In this example we had 14 crystals that contain phosphorus and wanted to find one with a minimum direct gap of 7.8 eV, within 0.1 eV. We calculated the minimum direct gap with optB86b-vdW in VASP 6.6.1, one candidate at a time. As a first step, done beforehand, the crystal structures had been relaxed with r2SCAN.

The table below lists the mean atomic mass of each candidate, which was already known before the search.

```
candidate    structure  mean atomic mass (u)
Al5GaP6           P3m1                 32.54
AlInP2           P-4m2                 50.94
Ga3B2P5            R3m                 38.57
BPO4               I-4                 17.63
AlGa3P4            R3m                 45.01
Ga3As2P         Cmc2_1                 65.00
Ga2In3P5          Imm2                 63.88
Al3In2As3P2        R3m                 59.73
Al2BAsP2         I-4m2                 33.61
HgP4            P2_1/c                 64.90
AlIn2As2P         Imm2                 72.91
Na3PN2O6          Imm2                 18.66
TaNb2PO10           Pm                 39.84
Al3As2P         Cmc2_1                 43.63
```

Our choice was guided by earlier results for crystals that contain phosphorus. In those, a higher mean atomic mass had mostly come with a smaller minimum direct gap.

1. We started with Ga3As2P. Its minimum direct gap was 0.8 eV.
2. The result was below the target. We therefore picked Na3PN2O6, with a lower mean atomic mass of 18.66 u, and got 2.4 eV.
3. Too low. We moved to a crystal with a lower mean atomic mass and chose BPO4, at 17.63 u. Its result was 7.7 eV.

That was close enough, and we had found the crystal we were after.